# The lattice parameter b of CoPd3Si2Ge2 (Pm) as a function of pressure: search for the target value

For CoPd3Si2Ge2 (Pm), the pressure giving a lattice parameter b of 3.4051 Å within 0.0060 Å is located with optB88-vdW calculations in CP2K. Results can be obtained at 0, 3, 6 and 9 GPa and at no intermediate or additional settings.

At 6 GPa, a value of 3.3883 Å is obtained.

It is known that pressure usually shortens the lattice parameters. With the current value too low, 0 GPa was therefore chosen next, and 3.4488 Å was obtained.

Linear estimation from the last two runs gives about 4.3 GPa. The run is made at 3 GPa, the closest available, with the result 3.4176 Å.

The target of 3.4051 Å is bracketed by the adjacent settings 3 GPa and 6 GPa, neither of which is close enough. The best available result is therefore 3.4176 Å, from 3 GPa. A straight line between the two results reaches 3.4051 Å at approximately 4.3 GPa.